Matching a chosen density within crystals of space group Imm2 that contain phosphorus

One at a time, 12 crystals of space group Imm2 that contain phosphorus are calculated with PBEsol in VASP until one has a density of 4.094 g/cm³, within 0.050 g/cm³. Known in advance for every candidate is its mean atomic mass, given here.

| candidate | mean atomic mass (u) |
|---|---|
| Al5P3N2 | 25.58 |
| In3P2N | 70.07 |
| Ga3AsPN | 54.85 |
| Al2Ga3Sb4P | 78.11 |
| Al4GaSb3P2 | 60.49 |
| In5As2P3 | 81.69 |
| GaIn2AsP2 | 72.71 |
| Al3In2As3P2 | 59.73 |
| In7P6N | 71.69 |
| Ga2In3P5 | 63.88 |
| Al3In2As4P | 64.12 |
| AlGa4AsP4 | 50.47 |

Earlier results for crystals of space group Imm2 that contain phosphorus show that those with a higher mean atomic mass mostly have a higher density. This guides the choice here, though the rule is drawn from crystals of space group Imm2 that contain phosphorus only.

1. For Al5P3N2, the first candidate, the density is 2.721 g/cm³.
2. Too low. The next candidate should have a higher mean atomic mass, so Ga3AsPN (54.85 u) is tried. It gives 5.185 g/cm³.
3. Above the target, so the search moves to a lower mean atomic mass. AlGa4AsP4, with 50.47 u, gives 4.060 g/cm³.

Target met: AlGa4AsP4 gives 4.060 g/cm³. The search took three runs.